### Adjustment of the density of Al8Cu4AgIr3 (Cm) through the biaxial strain in the (100) plane

For Al8Cu4AgIr3 (Cm), the biaxial strain in the (100) plane is sought at which a density of 7.99 g/cm³ is obtained, with a tolerance of 0.01 g/cm³. All runs were carried out with PBE in the unnamed plane-wave code. The settings accessible to the calculations are restricted to -1, -0.5, 0, +0.5 and +1 %.

The first calculation, at 0 %, gives 7.90 g/cm³. Because stretching a crystal usually lowers its density, and the current value is too low, the search was moved to −0.5 %. There, 7.94 g/cm³ was obtained. A straight line through the last two results reaches the target at about −1.12 %. The nearest available setting, −1 %, gives 7.99 g/cm³. Since the deviation from 7.99 g/cm³ is within the tolerance, this setting was accepted and the search was terminated after three runs.

All runs described above are listed in the following table in the order in which they were performed.

| strain (%) | density (g/cm³) |
|---|---|
| 0 | 7.90 |
| −0.5 | 7.94 |
| −1 | 7.99 |